The aim here is to find the biaxial strain in the (0001) plane at which the in-plane stress of NiTe2 (CdI2 type) reaches 1.26 GPa, within 0.30 GPa. The calculations use LDA in CP2K. The settings available for the runs were -2, -1, +1 and +2 %, and no others.

Starting with +2 %, we get 2.80 GPa.

The value so far is too high. Since more stretching needs more tensile stress, the next setting should lie on the side that corrects this, so we try +1 %, which gives 1.44 GPa. This run, at +1 %, gives 1.44 GPa and meets the target, so we stop after two runs.